### Determination of the biaxial strain in the (001) plane yielding a specified minimum optical phonon frequency for AlAs (zinc blende)

A minimum optical phonon frequency of 342.23 cm⁻¹, within 0.70 cm⁻¹, was sought for AlAs (zinc blende) by varying the biaxial strain in the (001) plane. All runs were performed with PBE in Quantum ESPRESSO 7.5. Runs are restricted to the settings -1.5, -0.75, +0.75 and +1.5 %.

A first run was made at −1.5 % and gave 351.81 cm⁻¹.

With the first run placed at the end of the range and its value found to be too high, the settings on one side were excluded. The calculation at +0.75 % followed and gave 342.61 cm⁻¹. This result is within the tolerance, so the search was concluded.